Aim: find the share of Br replaced by Cl at which Rb2InAgBr6 (Fm-3m) has a mean nearest-neighbour distance of 2.812 Å (tolerance 0.008 Å). Method: PET-MAD-S 1.6, run in UPET. Only 0, 16.7, 50, 83.3 and 100 % can be run, and nothing else is available.

Starting at 16.7 % gives 2.878 Å. Since the value is too high and one run cannot show the trend, a run at 83.3 % follows. It gives 2.788 Å. The last two runs, joined by a straight line, meet the target at roughly 66 %. Using 50 %, the nearest available, gives 2.828 Å. Neither 50 % nor 83.3 % is within tolerance, though the target (2.812 Å) lies between their results and the two are neighbouring settings. The closer of the two is 50 %, with 2.828 Å. By straight-line interpolation the target would be reached near 63 %.

The runs, tabulated in the order they were performed:

```
share replaced (%)	mean nearest-neighbour distance (Å)
16.7	2.878
83.3	2.788
50	2.828
```